# Search among crystals that contain tellurium for a crystal with a given band gap

Using GPAW with PBE0@PBE, I determine which of 12 crystals that contain tellurium has a band gap of 1.32 eV, to within 0.05 eV, by calculating one candidate after another. The crystal structures were relaxed beforehand with PBE+D3(BJ). For every candidate I already have the mean atomic mass:

```
candidate,mean atomic mass (u)
Bi3SbTe6 (Cm),151.43
AuTeI (P2_1/c),150.49
In2TeSe (Cm),109.05
Bi3SbTe6 (R-3m),151.43
LaTeCl (P6_3mc),100.65
W2TeS3 (Pmn2_1),98.58
InTe (P-6m2),121.21
Sb2Te2Se (R3m),115.54
BiAsTeSe2 (R3m),113.89
W2Mo2TeSe7 (Pm),103.33
Sb2Te3 (Pnma),125.26
Bi2Sb2Te3Se3 (Pm),128.12
```

Among crystals that contain tellurium, a higher mean atomic mass has mostly gone with a smaller band gap in earlier results. I let this guide my choice.

The first candidate is W2Mo2TeSe7, which gives 1.81 eV. With the result above the target, I go to a higher mean atomic mass and calculate BiAsTeSe2 (113.89 u). It gives 1.23 eV. The linear estimate points to a mean atomic mass of about 112.25 u. I take In2TeSe, whose mean atomic mass of 109.05 u is nearest among the remaining ones, and get 1.29 eV. The result is close enough to 1.32 eV, so this crystal is my answer.